Finding the wanted bulk modulus among crystals that contain platinum

We search 15 crystals that contain platinum for a bulk modulus of 127.17 GPa, with a tolerance of 7.00 GPa. Candidates are calculated one by one using PET-MAD-S 1.6 in UPET. The table below lists the formation energy of each candidate from earlier calculations.

| candidate | structure | formation energy (eV/atom) |
|---|---|---|
| Al3CuPt | P3m1 | -0.6698 |
| HfPt4Ge | P-6m2 | -0.6351 |
| Pt3IrSi4 | Pm | -0.7330 |
| Cs2PtClF5 | I4mm | -2.2589 |
| AuPt3Sn2Bi2 | P3m1 | -0.3306 |
| Pd3PtSi3Ge | Pm | -0.5266 |
| PtWGe2 | Heusler | 0.2106 |
| AlCuPt2 | I-4m2 | -0.6076 |
| TiCu4Pt | F-43m | -0.3100 |
| K2PtF4 | P4/mmm | -2.3601 |
| Zr2PtSnS8 | C2/m | -1.0988 |
| NbCu2Pt | P4/mmm | -0.0600 |
| Ta3AgPtW3 | Pmmm | 0.0546 |
| Pd3PtSi2Ge2 | Pm | -0.4913 |
| ZrPtGe2 | Pmn2_1 | -0.5974 |

Among crystals that contain platinum, a higher formation energy has mostly gone with a higher bulk modulus in earlier results. The search uses this to choose candidates. We start with TiCu4Pt and obtain a bulk modulus of 159.14 GPa. Since the value is above the target, the next choice is Al3CuPt, whose formation energy is lower at -0.6698 eV/atom. The result is 125.16 GPa. This crystal meets the target of 127.17 GPa, and the search stops here.